We are given 8 films that contain aluminium. We look for one whose ionisation energy equals 5.76 eV to within 0.03 eV. Each candidate is calculated separately with LDA in VASP. The crystal structures were relaxed beforehand with PBEsol. We already know the band gap for every candidate from earlier calculations. They are collected in the following table.

| candidate | crystal structure | film | band gap (eV) |
|---|---|---|---|
| Al4SbAs2P(010) | Cm | 10.2 Å | 0.612 |
| ScAl2InO6(010) | P2_1/c | 5.1 Å | 2.079 |
| AlN(10-10) | wurtzite | 10.8 Å | 2.682 |
| AlGaInAs3(11-20) | P3m1 | 6.2 Å | 0.294 |
| Al5GaN6(10-10) | – | 9 Å, Al at the surface | 2.813 |
| AlAgSeS(010) | Cc | 8.2 Å | 1.740 |
| AlGaPN(11-20) | P3m1 | 5.3 Å | 0.936 |
| Al6As5P(010) | Cm | 18.0 Å | 0.880 |

Among films that contain aluminium, a larger band gap mostly goes with a higher ionisation energy. This is known from earlier results. It helps us choose the next candidate. We start with AlGaInAs3(11-20). The calculation gives 5.31 eV. Too low. Next comes AlGaPN(11-20), with a larger band gap of 0.936 eV. It yields 5.61 eV. This is too low. So we choose a crystal with a larger band gap: AlAgSeS(010), with 1.740 eV. It gives 5.97 eV. Step one is to fix the range. By the search rule and the results so far, the band gap of the wanted crystal lies between 0.936 eV and 1.740 eV. Step two is to compare the untried candidates with this range. No candidate falls within it. The closest result stays with AlGaPN(11-20), at 5.61 eV.